Our aim is an ionisation energy of 4.548 eV for GeSe (single layer), within 0.020 eV, by choosing the strain along a shortest lattice vector under uniaxial stress. We find the right setting through HSE06@PBE calculations done with GPAW 26.7.0. Before these calculations, the structures were relaxed with a different method, PBEsol. Only the following settings can be computed: 0, +0.8, +1.6 and +2.4 %.

Our starting point is +0.8 %. There the result is 4.434 eV. Since the result is too low and one run does not show which way to move, a second run follows at 0 %. It yields 4.363 eV. If we draw a straight line through the last two results, it meets the target near +2.08 %. We therefore run at +2.4 %, the closest available setting, and obtain 4.582 eV. The results at +0.8 % and +2.4 % bracket the target. A run at +1.6 %, in between, gives 4.507 eV. At this point the search stops. The results for +1.6 % and +2.4 %, two adjacent settings, enclose the target of 4.548 eV, but neither is within the tolerance, and no setting lies between them. Of the two, +2.4 % comes closest with 4.582 eV. Interpolating linearly, one would expect the target near +2.04 %.